Sc3AlN4 (C2/m): finding the share of Sc replaced by Ga that gives the wanted Debye temperature

This page records a search for the share of Sc replaced by Ga that brings the Debye temperature of Sc3AlN4 (C2/m) to 634.27 K (tolerance 10.00 K), using SevenNet-l3i5 in SevenNet. I have 0, 33.3, 66.7 and 100 % to choose from when setting up runs, and nothing in between.

I began with 33.3 % and got 711.72 K. The value is above the target. To see which direction lowers it, I ran 100 % next and got 607.80 K. Since 33.3 % and 100 % bracket the target, the next run is at 66.7 %, between them, giving 633.36 K. This meets the target of 634.27 K within the tolerance, and I stopped after three runs.